Goal: find which of 8 crystals with the wurtzite structure comes to a minimum direct gap of 0.63 eV, within 0.10 eV. I ran MS2 in GPAW 26.7.0, one candidate after another. Structure relaxation was done earlier with PBE, and I kept those structures here.

The table below lists the mean atomic mass of each candidate, which was already known.

```
candidate	mean atomic mass (u)
GaP	50.3
SiSn	73.4
BN	12.4
AlP	29.0
AlAs	51.0
AlN	20.5
GaN	41.9
SiGe	50.4
```

For crystals with the wurtzite structure, earlier results point to a pattern: a higher mean atomic mass usually comes with a smaller minimum direct gap. That is what I went by here. First candidate: GaN, with 1.82 eV. That is too high, so next is a crystal with a higher mean atomic mass: SiGe, with 50.4 u. It gives 0.94 eV. Drawing a straight line through the last two results points to a mean atomic mass near 53.4 u. I ran AlAs, with 51.0 u, and got 2.23 eV. AlAs did not follow the rule of thumb and moved away from the target, so mean atomic mass alone does not decide it. The search goes on. To bring the value down I chose SiSn, with a higher mean atomic mass (73.4 u). It gives 0.57 eV. This crystal is the match, and the search is finished after four runs.